**Finding the biaxial strain in the (010) plane that gives WMo3Te8 (Imm2) the wanted mean nearest-neighbour distance**

The question addressed here is at which biaxial strain in the (010) plane the mean nearest-neighbour distance of WMo3Te8 (Imm2) reaches 2.718 Å, within 0.001 Å, and calculations with VASP at the r2SCAN+rVV10 level are used to answer it. Only the settings -2, -1, 0, +1 and +2 % are accessible to the calculations, which restricts the comparison to these points.

Starting at 0 %, one obtains 2.724 Å.

The result so far was too high, and since stretching a crystal usually moves its atoms apart, the next run used -2 %, which gave 2.712 Å.

The last two results, joined by a straight line, point to a setting of about -1.0 %. The nearest one, -1 %, gives 2.718 Å.

Since this meets the target of 2.718 Å within the tolerance, the search ended here, having required three runs in all.